Selection of a crystal with a target band gap from crystals that contain oxygen

The question addressed here is which of 10 crystals that contain oxygen has a band gap of 4.346 eV, within 0.200 eV. The band gap is calculated with RPBE in ABINIT, one candidate at a time. The calculations were performed on structures relaxed beforehand with PBE.

For all candidates, the mean atomic mass is available beforehand. The values are as follows.

| candidate | structure | mean atomic mass (u) |
|---|---|---|
| SiPb3O8 | Cmmm | 64.8 |
| ZrO2 | fluorite | 41.1 |
| GaBiO3 | R32 | 65.3 |
| SrTiO3 | cubic perovskite | 36.7 |
| Sr2ZrHfO6 | I4/m | 54.1 |
| SiO2 | P6_222 | 20.0 |
| GaInCu2O4 | P-3m1 | 47.0 |
| YAlO3 | P6_3/mmc | 32.8 |
| Sr2ZrHfO6 | P4mm | 54.1 |
| ZrSiO4 | P2_1 | 30.6 |

In earlier results for crystals that contain oxygen, the mean atomic mass and the band gap mostly move in opposite directions: a higher mean atomic mass goes with a smaller band gap. This is used to select candidates. For Sr2ZrHfO6 (I4/m), the first candidate, the calculated band gap is 3.924 eV. Since the value is too low, a candidate with a lower mean atomic mass follows, namely GaInCu2O4 with 47.0 u. The calculation gives 0.409 eV. The result for GaInCu2O4 does not follow the rule of thumb, as it moved away from the target. The mean atomic mass is therefore not all that matters, and the search is continued. With the value too low, SiO2 is chosen next for its lower mean atomic mass of 20.0 u. Its result is 5.818 eV. A straight line through the last two results puts the target at a mean atomic mass of about 27.3 u. ZrSiO4 comes nearest among those left, at 30.6 u. It gives 4.475 eV. This crystal is therefore the one sought, and the search ends.